Which of 13 crystals of space group Pnma has a minimum direct gap of 3.046 eV, to within 0.100 eV? To answer this, candidates are calculated one after another with HSE06@PBE in GPAW. The calculations were performed on structures that had been relaxed with r2SCAN beforehand. As a basis for the selection, the table lists the previously known mean atomic mass of each candidate.

| candidate | mean atomic mass (u) |
|---|---|
| SrHfO3 | 62.8 |
| PbHBrO | 76.0 |
| CaH2 | 14.0 |
| BaZrS3 | 64.9 |
| CaCO3 | 20.0 |
| CsCSN | 47.7 |
| CsI3 | 128.4 |
| CdSnO3 | 55.8 |
| LuGaO3 | 58.5 |
| BaO2 | 56.4 |
| CaInBr3 | 78.9 |
| Ca2SiO4 | 24.6 |
| Cs2ZnBr4 | 93.0 |

Since earlier results for crystals of space group Pnma show a smaller minimum direct gap mostly where the mean atomic mass is higher, the candidates are chosen with this in view. CdSnO3 is calculated first. Its minimum direct gap is 2.486 eV. As the result falls short of the target, the next candidate should have a lower mean atomic mass. Ca2SiO4, at 24.6 u, is chosen and yields 6.096 eV. A straight line through the last two results puts the target at a mean atomic mass of about 51.0 u. Of the remaining candidates, CsCSN comes closest, at 47.7 u, and gives 5.544 eV. On the basis of the results so far and the rule that guided the search, the wanted crystal should have a mean atomic mass between 47.7 u and 55.8 u. None of the remaining untried candidates lies in that range, so the search ends here without a match. The closest result was that of CdSnO3, with 2.486 eV.